The question here is at which biaxial strain in the (001) plane the density of HfO2 (P4_2/nmc) reaches 10.86 g/cm³, within 0.03 g/cm³. We answer it with calculations using PBEsol in GPAW. Keep in mind that runs exist for -3.6, -2.4, -1.2 and 0 % only.

The first run, at 0 %, gives 10.67 g/cm³.

We know that stretching a crystal usually lowers its density. With the value too low, the next run uses −2.4 % and gives 11.06 g/cm³.

A straight line through the two latest points meets the target at roughly −1.2 %, so the next run is at the nearest available setting, −1.2 %. It yields 10.87 g/cm³.

This is within the tolerance, so the search stops here.